# Tuning the mean nearest-neighbour distance of NbC (rock salt) by means of the biaxial strain in the (001) plane

Target: a mean nearest-neighbour distance of 2.241 Å for NbC (rock salt), within 0.001 Å. The setting varied is biaxial strain in the (001) plane, and each run is carried out with PBE in VASP. Only the settings 0, +1, +2 and +3 % are available for runs in this workflow.

The search begins with a run at +2 %. The result is 2.226 Å. The result falls short of the target. To establish the direction, a further run is made at +3 %, returning 2.219 Å. A linear estimate from the last two results puts the target at roughly -0.1 %, so the next run is at 0 %. It gives 2.241 Å. The result is close enough to 2.241 Å, and the search stops here after three runs.